## Finding the biaxial strain in the (0001) plane at which NbAlN2 (P-3m1) reaches a target in-plane stress

The aim is the biaxial strain in the (0001) plane that brings the in-plane stress of NbAlN2 (P-3m1) to 14.135 GPa, within 2.000 GPa. Calculations with MACE-MPA-0 in MACE 0.3.16 answer this. Computations were restricted to -2.4, -1.2, +1.2 and +2.4 %.

At +1.2 %, the first run yields 7.117 GPa.
The current value is too low, and more stretching needs more tensile stress. Accordingly, +2.4 % is tried next and yields 13.299 GPa.
This is within tolerance of the target, and the search ends.